Using SIESTA and PBE, a series of runs was performed on FeCo (CsCl type) to locate the thickness of a film with (110) faces at which its density of states near the Fermi level equals 0.740 states/eV per atom within 0.007 states/eV per atom. Only the following settings can be computed: 6, 8, 10 and 12.1 Å.

A first calculation at 8 Å gives a value of 0.658 states/eV per atom.

Being below the target, the first value does not by itself indicate how to proceed, so 6 Å is tried next and gives 0.742 states/eV per atom.

This value meets the target within the tolerance, and the search is therefore complete.